Which biaxial strain in the (001) plane yields a band gap of 0.256 eV (within 0.006 eV) for Ba2NbInO6 (P4/mmm)? We answer with PBE calculations in VASP 6.6.1. Only -1, -0.5, 0, +0.5 and +1 % are available as settings for the runs.

We start at 0 % and obtain 0.270 eV. This exceeds the target, and one point cannot tell the direction. A second run at -1 % gives 0.209 eV.

Between -1 % and 0 % the value crosses the target, so we pick -0.5 %. The result is 0.241 eV. No available setting meets the tolerance. The neighbours -0.5 % and 0 % bracket the target 0.256 eV, and 0 % comes closest with 0.270 eV. Linear interpolation between them puts the target at about -0.24 %.

All runs from the steps above appear below, in the order of calculation.

```json
[
  {"strain (%)": 0, "band gap (eV)": 0.270},
  {"strain (%)": -1, "band gap (eV)": 0.209},
  {"strain (%)": -0.5, "band gap (eV)": 0.241}
]
```